## Finding a given band gap among crystals that contain lutetium

Goal: a band gap of 4.341 eV, within 0.090 eV, among 8 crystals that contain lutetium. Method vdW-DF-cx, program SIESTA 5.4.2, one crystal per run. Input structures: relaxed with PBE. Mean atomic mass is available for every candidate:

| candidate | structure | mean atomic mass (u) |
|---|---|---|
| LuYO3 | P3m1 | 62.37 |
| LuTaO4 | P2/c | 69.99 |
| LuTaO4 | C2/c | 69.99 |
| LuTaO4 | P-4m2 | 69.99 |
| Lu2ZrS2N2 | P-6m2 | 76.19 |
| Lu3TaO7 | Cmmm | 74.35 |
| La3LuO6 | R-3 | 68.77 |
| LuAlO3 | C2/m | 49.99 |

Previous results for crystals that contain lutetium: higher mean atomic mass, mostly smaller band gap. Used to order the candidates.

1. Run 1, LuTaO4 (C2/c): band gap 3.905 eV.
2. This is too low, so the next candidate has a lower mean atomic mass: La3LuO6, with 68.77 u. It gives 3.718 eV.
3. Against the heuristic: La3LuO6 is further from the target. Mean atomic mass is not all that counts. Continuing. To bring the result up, LuYO3 is calculated next, with a lower mean atomic mass of 62.37 u. It gives 3.992 eV.
4. To bring the result up, LuAlO3 is calculated next, with a lower mean atomic mass of 49.99 u. It gives 4.290 eV.

Result for LuAlO3: 4.290 eV. Within tolerance. Search ends.